Among 10 crystals of space group P2_1/m that contain nitrogen, a crystal with a density of 4.7 g/cm³, to within 0.2 g/cm³, was sought. Candidates were calculated one after another with PET-OMat-S, using UPET. Values of the mean atomic mass, already known for every candidate, are given in the table below.

| candidate | mean atomic mass (u) |
|---|---|
| ZrHfNbN3 | 67.44 |
| Zr3CN2 | 52.28 |
| YSc2N3 | 36.81 |
| Zr2HfN3 | 67.16 |
| Si3P2N2 | 24.89 |
| Sn3P2N2 | 63.73 |
| Ge3P2N2 | 43.98 |
| HfTaNbN3 | 82.39 |
| Sc3AlN4 | 27.23 |
| Si2PbN4 | 45.63 |

For crystals of space group P2_1/m that contain nitrogen, previous results indicated that the mean atomic mass and the density mostly rose together, those with a higher mean atomic mass having a higher density. This informed the selection.

The first candidate was HfTaNbN3, whose density came out as 12.2 g/cm³. Being too high, the result led to the choice of YSc2N3, a crystal with a lower mean atomic mass of 36.81 u, which yielded 4.8 g/cm³. This crystal matched the target of 4.7 g/cm³, and the search ended after two runs.